This entry documents a search for the share of P replaced by As at which AlB2SbP2 (P3m1) attains a lattice parameter c of 9.226 Å (tolerance 0.010 Å), using PET-OMAD-S in UPET 0.3.1. Calculations are available only at the following settings: 0, 25, 50, 75 and 100 %.

A first calculation at 50 % gives 9.084 Å. This is below the target. Since one run does not show which direction to take, a second run is made at 25 %, giving 9.003 Å. A straight line through the last two runs reaches the target at about 94 %. The nearest available setting is 100 %, which gives 9.230 Å. As the result falls within the tolerance, the search is complete.